At what strain along [0001] under uniaxial stress does Ga3InO6 (R3) reach a band gap of 1.78 eV, to within 0.01 eV? I run PBE calculations in VASP 6.6.1 to answer that. I can run the calculations at -1.2, 0, +1.2 and +2.4 % and at no other settings.

I start at 0 % and get 1.83 eV.

Too high so far, and one point does not show which way to move. A second run at +1.2 % gives 1.78 eV. It falls within the tolerance, which ends the search after two runs.